Biaxial strain in the (0001) plane required for a given effective hole mass of AlGaO3 (R3m)

The biaxial strain in the (0001) plane is sought at which AlGaO3 (R3m) has an effective hole mass of 0.72 mₑ, with a tolerance of 0.01 mₑ. Calculations with PBE+D4 in CP2K decide the question. Only the settings -2, -1, 0, +1 and +2 % can be computed.

Starting at 0 %, the result is 0.77 mₑ. Since the result lies above the target and one run fixes no direction, a further run is made at +1 %. It yields 0.75 mₑ. From the last two runs a linear estimate gives about +2.5 %, so the next run is at +2 %, the nearest setting to it. It returns 0.72 mₑ. The result lies within the tolerance, so the search ends here.